Question: which of 11 crystals of four elements has an effective electron mass of 0.081 mₑ, within 0.020 mₑ? We calculate the effective electron mass one candidate at a time, using WC in SIESTA 5.4.2. Before these calculations, all structures had been relaxed with PBEsol. The table below shows the band gap for each candidate. These values come from earlier calculations.

```
candidate   structure  band gap (eV)
AlAuTeS    I2_12_12_1           0.37
Na2TaNbO6          R3           2.51
AlAgTeS    I2_12_12_1           1.05
HfSi2GeO8       I-4m2           1.38
HfSiGe2O8        Immm           2.13
Mg4SiGeO8        P3m1           3.90
La2ScAlO6          Pm           3.92
LuScGa2O6          Cm           2.41
TiSnPb2O6        P4mm           1.67
AlCuTeS    I2_12_12_1           0.83
ZrHfPb2O6        I4mm           2.12
```

The choice is guided by earlier results for crystals of four elements. They show that a larger band gap mostly comes with a larger effective electron mass.

First up is HfSiGe2O8, with an effective electron mass of 0.306 mₑ.

Above target. The next choice is AlCuTeS, with a smaller band gap of 0.83 eV. Its result is 0.211 mₑ.

Since the value is too high, we look for a smaller band gap. AlAuTeS has 0.37 eV. It gives 0.088 mₑ.

This crystal matches the target within the tolerance. The search is done.